Among 9 crystals with the cubic perovskite structure that contain oxygen, the one with an effective electron mass of 0.475 mₑ, within 0.010 mₑ, was sought. The effective electron mass was calculated for one candidate at a time at the MS2 level with GPAW 26.7.0. Earlier calculations provide the minimum direct gap for every candidate. These values are given below.

| candidate | minimum direct gap (eV) |
|---|---|
| SrHfO3 | 4.3 |
| HfSnO3 | 1.7 |
| BaZrO3 | 3.8 |
| BaTiO3 | 2.3 |
| HfPbO3 | 2.4 |
| BaSnO3 | 1.7 |
| SnPbO3 | 3.1 |
| PbZrO3 | 2.4 |
| CaHfO3 | 4.3 |

Earlier results for crystals with the cubic perovskite structure that contain oxygen show that those with a larger minimum direct gap mostly have a larger effective electron mass. This trend was used to guide the choice of candidates.

1. A value of 0.263 mₑ was obtained for the first candidate, HfPbO3.
2. The value being below the target, the next candidate was SrHfO3, which has a larger minimum direct gap (4.3 eV). It gave 0.481 mₑ.

Since this result lies within the tolerance, the search was concluded with this crystal.